## Searching films with (010) faces for a wanted ionisation energy

Using PBE+D4 in CP2K, we calculate the ionisation energy of 9 films with (010) faces one by one until we find an ionisation energy of 6.43 eV within 0.10 eV. Keep in mind that the geometries come from a PBEsol relaxation carried out beforehand. Earlier calculations give the band gap of each candidate, as listed in the table below.

| candidate | crystal structure | film | band gap (eV) |
|---|---|---|---|
| AlGa3Sb4(010) | Cm | 10.8 Å | 0.5 |
| CsCNO(010) | Pnma | 9.6 Å | 4.4 |
| Si2N2O(010) | Cmc2_1 | 5.5 Å | 2.6 |
| BaGa2As2(010) | P2_1/c | 19.7 Å | 0.9 |
| Cs2BrClO6(010) | Cm | 12.8 Å | 4.1 |
| LaSi(010) | Pnma | 4.0 Å | 0.2 |
| Al2In3As4N(010) | R3m | 8.1 Å | 0.8 |
| Al2InAs2P(010) | Cm | 6.1 Å | 0.4 |
| Na2CuF4(010) | P2_1/c | 4.6 Å | 3.0 |

In earlier work on films with (010) faces, crystals with a larger band gap mostly had a higher ionisation energy. We rely on this trend, within films with (010) faces, to pick the next candidate. The first candidate is AlGa3Sb4(010), and its ionisation energy comes out as 4.54 eV. The result is below target, so Na2CuF4(010), with a larger band gap of 3.0 eV, is next. It gives 5.90 eV. A straight line through the last two results puts the target at a band gap of about 4.0 eV. Of the crystals left, Cs2BrClO6(010) comes nearest (4.1 eV), and it gives 6.47 eV. That makes it the crystal we set out to find.